### Finding the strain along [100] under uniaxial stress at which SiGeSnN4 (Pm) reaches a target uniaxial stress

For SiGeSnN4 (Pm), the strain along [100] under uniaxial stress is sought at which the uniaxial stress equals 0.751 GPa to within 0.100 GPa. The runs use PBEsol in VASP. Calculations can be done at -1, -0.5, +0.5 and +1 % and at no other setting.

A first calculation at -1 % yields -1.208 GPa. It is known that more stretching needs more tensile stress. With the current value too low, the search continues at -0.5 %, which yields -0.635 GPa. A linear estimate from the last two runs puts the target at about +0.71 %. The nearest available setting, +0.5 %, gives 0.697 GPa. With this value the target of 0.751 GPa is met, and no further run is needed.